Finding the biaxial strain in the (0001) plane that gives Sc2GaN3 (P-3m1) a chosen minimum optical phonon frequency

Goal: find the biaxial strain in the (0001) plane at which the minimum optical phonon frequency of Sc2GaN3 (P-3m1) equals 108.84 cm⁻¹ to within 0.50 cm⁻¹. Method: PBE calculations in Quantum ESPRESSO. Runs can be done at -2.25, -1.5, -0.75 and 0 %, and at no other setting.

Run 1 is at -1.5 % and gives 116.23 cm⁻¹.
The result is too high, and one point does not give a direction. A second run at 0 % gives 108.97 cm⁻¹.
The result meets the target of 108.84 cm⁻¹ within the tolerance. The search stops here.